Finding the strain along [11-20] under uniaxial stress at which Ca3AsPO8 (R3m) has the wanted band gap

For Ca3AsPO8 (R3m), the task is to tune the strain along [11-20] under uniaxial stress until the band gap is 4.25 eV, within 0.01 eV. Each setting is calculated with PBEsol in VASP 6.6.1. The setup allows runs at 0, +1, +2 and +3 % only, and nothing in between.

Our first calculation was done at 0 %. It gives 4.37 eV. The first run already used the setting at the end of the range, and its value came out too high. Only settings on one side remain, so the next run used +2 %, which gave 4.30 eV.

Drawing a straight line through the last two results puts the target at roughly +3.4 %. The next run was therefore at +3 %, the nearest available setting, and gives 4.25 eV. That meets the target of 4.25 eV within the tolerance, which ends the search after three runs.